Searching among crystals with the half-Heusler structure for a target lattice parameter a

Among 11 crystals with the half-Heusler structure, we look for a lattice parameter a of 5.9009 Å, allowing a tolerance of 0.0200 Å. The lattice parameter a is computed with LAK in VASP, one candidate at a time. As a guide, the known values of the mean atomic mass are listed below for each candidate.

| candidate | mean atomic mass (u) |
|---|---|
| MgPdSb | 84 |
| MgPtSb | 114 |
| LiZnAs | 49 |
| TiAlAu | 91 |
| TiPtSi | 90 |
| TaRuBi | 164 |
| LuNiSb | 118 |
| TiMoSi | 57 |
| MgNiSb | 68 |
| HfNiSi | 88 |
| LiGaSi | 35 |

Earlier results for crystals with the half-Heusler structure show a tendency for the lattice parameter a to be larger when the mean atomic mass is higher. This is used to guide the selection. The search begins with TaRuBi. Its lattice parameter a is 6.3522 Å. With the result above the target, we continue with MgPdSb, whose mean atomic mass is lower at 84 u. It gives 6.3900 Å. With MgPdSb, the value moves away from the target rather than toward it, showing that the mean atomic mass is not the only factor. The search goes on. Since the result is too high, the next candidate should have a lower mean atomic mass. We choose LiGaSi, with 35 u, and obtain 5.9113 Å. This crystal is therefore the one that was sought, and the search ends after three runs.